**Search among crystals that contain nitrogen for a given density**

A crystal with a density of 3.92 g/cm³ (tolerance 0.20 g/cm³) is sought among 10 crystals that contain nitrogen. Each candidate is calculated in turn, using PBE in VASP 6.6.1. For every candidate the mean atomic mass is known beforehand. It is given below.

```
candidate	structure	mean atomic mass (u)
TiNb2MoN4	P-3m1	48.21
ZnGeN2	P2_1/c	41.51
AlGa2N3	Imm2	34.74
Al2GaInP2N2	Pm	41.06
Zr2Hf5N7	C2/m	83.78
ScTaN2	P6_3/mmc	63.48
GaAl3N4	Pm	25.84
AlGa2N3	R3	34.74
Nb2CN	P4/mmm	52.96
Ba2Hf2N3F3	P4mm	73.07
```

Earlier results for crystals that contain nitrogen show that those with a higher mean atomic mass mostly have a higher density. This trend, which holds for crystals that contain nitrogen, was used to guide the choice.

Zr2Hf5N7 is calculated first: 11.79 g/cm³. The value exceeds the target. A lower mean atomic mass is chosen, that of GaAl3N4 (25.84 u), giving 3.93 g/cm³. This matches the target within the tolerance, and the search ends with this crystal.